## Finding the pressure that gives VAl3 (I4/mmm) a chosen lattice parameter c

We want the pressure at which VAl3 (I4/mmm) has a lattice parameter c of 8.0269 Å. A deviation of up to 0.0100 Å is acceptable. The calculations use PBEsol in the unnamed code. Only the settings 0, 3, 6 and 12 GPa are open to us.

We begin at 6 GPa. The result is 8.1251 Å. So far the value is too high. We know that pressure usually shortens the lattice parameters. The search therefore moves to 12 GPa. The result is 8.0229 Å. The target was 8.0269 Å. This result lies within the tolerance, so we stop after two runs.